This search asks which of 11 crystals of space group P-4m2 reaches a c-axis lattice thermal conductivity at 300 K of 43.9 W/(m K), within 2.0 W/(m K). We use PET-OMat-S in UPET and calculate one candidate at a time.

Earlier calculations already give the Debye temperature of each candidate, as listed in the following table.

```
candidate,elastic Debye temperature (K)
ScAl5N6,802.1
In3AsP2,270.1
ScAlGa2N4,595.2
InAlSb2,222.2
HgCdTe2,145.7
YGaN2,351.4
ScInN2,403.1
Al2AsP,444.1
B2SbP,605.7
GaAlAs2,348.1
Si7Sn,480.1
```

Earlier results for crystals of space group P-4m2 show that those with a higher Debye temperature mostly have a higher c-axis lattice thermal conductivity at 300 K. We used this to guide our choice of candidates.

1. The calculation for B2SbP, the first candidate, gives 134.1 W/(m K).
2. The result is above the target. Following the rule of thumb, we turn to a lower Debye temperature and try HgCdTe2 (145.7 K), which gives 1.4 W/(m K).
3. Drawing a straight line through the last two results, we expect the target near a Debye temperature of 293.0 K. The closest remaining candidate is In3AsP2 (270.1 K), which yields 22.5 W/(m K).
4. A straight line through the last two results puts the target at a Debye temperature of about 396.3 K. Of the candidates left, ScInN2 comes nearest, with 403.1 K, and it gives 39.0 W/(m K).
5. From a linear estimate based on the last two results, a Debye temperature of about 442.6 K should reach the target. The best match left is Al2AsP, at 444.1 K, which gives 45.2 W/(m K).

With this result the crystal meets the requirement, and the search stops.